### Searching crystals that contain chlorine for a wanted minimum direct gap

The question is which of 14 crystals that contain chlorine has a minimum direct gap of 1.8 eV, to within 0.2 eV. To answer it, we calculate the minimum direct gap candidate by candidate, using PBE+D3(BJ) in VASP 6.6.1. The crystal structures themselves come from an earlier relaxation with PBEsol, a separate method. The mean atomic mass is already known for every candidate. Here it is:

| candidate | structure | mean atomic mass (u) |
|---|---|---|
| Li6ICl5 | Cmmm | 28.8 |
| Rb2CdCl4 | I4/mmm | 60.7 |
| Ag6ICl5 | Cmmm | 79.3 |
| CsRbCl2 | P4/mmm | 72.3 |
| CuCl | wurtzite | 49.5 |
| Na5BrCl4 | R-3m | 33.7 |
| Na5BrCl4 | I4/mmm | 33.7 |
| Na3Ag2Cl5 | Immm | 46.2 |
| KClO4 | Pnma | 23.1 |
| Cu5BrCl4 | I4/mmm | 53.9 |
| Cs2Pb2Br3Cl3 | P-4m2 | 102.6 |
| Na2BrCl | P4/mmm | 40.3 |
| CsRbPb2Cl6 | P4/mmm | 84.5 |
| K6ICl5 | Cmmm | 44.9 |

Here is a helpful pattern from earlier results: among crystals that contain chlorine, the minimum direct gap mostly falls as the mean atomic mass rises. So we let the mean atomic mass guide our choice. First we calculate CsRbCl2 and get a minimum direct gap of 4.9 eV. We are above the target, which points to a higher mean atomic mass. The next candidate is Cs2Pb2Br3Cl3, with a mean atomic mass of 102.6 u, and it gives 1.7 eV. That is the crystal we wanted. The search ends here.